# MnFeNi6 (P4/mmm): determination of the biaxial strain in the (110) plane required for a specified volume per atom

We require the biaxial strain in the (110) plane that brings the volume per atom of MnFeNi6 (P4/mmm) to 11.11 Å³ (tolerance 0.04 Å³). Runs were made with VASP at the PBE level. Calculations can only be run at the following settings: -2.4, -1.2, 0, +1.2 and +2.4 %.

A first calculation at 0 % yields 11.26 Å³. It is known that stretching a crystal usually gives it more volume. As the present value is too high, the next run uses −1.2 %, which returns 11.09 Å³. This is within tolerance of the target, so the search ends after two runs. An interpolation between the results places an exact 11.11 Å³ at about −1.06 %.